For Hf5Al2C3 (R-3m) I look for the biaxial strain in the (0001) plane at which the density comes to 10.17 g/cm³, within 0.02 g/cm³, using SevenNet-0 calculations in SevenNet 0.13.0. Keep in mind that the only settings I am able to compute are -3.6, -2.4, -1.2 and 0 %.

The first run, at -1.2 %, gives 10.29 g/cm³.

The current result is too high. I use the fact that stretching a crystal usually lowers its density, so 0 % is the natural next step. It gives 10.16 g/cm³.

That meets the target 10.17 g/cm³ within the tolerance, and I stop.